# Finding the biaxial strain in the (100) plane that gives Ba2ZnBiSb (Ima2) a desired band gap

For Ba2ZnBiSb (Ima2), we searched for the biaxial strain in the (100) plane that brings the band gap to 0.181 eV, allowing a deviation of 0.009 eV, using PBE as implemented in Quantum ESPRESSO. Runs are available at -1.2, 0, +1.2 and +2.4 % and at no other settings.

A first run at +2.4 % returns 0.346 eV.
Because the first run was already at a limit of the range and came out too high, the remaining choices all fall on one side. 0 % was next in line and produced 0.250 eV.
Following a straight line through the two most recent runs, we expect the target around -1.7 %. At -1.2 %, the nearest available setting, we obtain 0.175 eV.
This is close enough to 0.181 eV to satisfy the tolerance, and the search stops at this point.